Search over pressure for a chosen density of Al6Cu2Ir (P2/m)

The density of Al6Cu2Ir (P2/m) was to be brought to 5.840 g/cm³, within 0.030 g/cm³, by choosing the pressure. Each run used PET-OMAD-S in UPET. Runs were possible only at 0, 4, 8, 12 and 16 GPa.

Run 1 was made at 0 GPa and gave 5.475 g/cm³. It is known that pressure raises the density. Because the current value was too low, 8 GPa was chosen next. It gave 5.827 g/cm³. The result fell inside the tolerance, so no further runs were made. The search took two runs.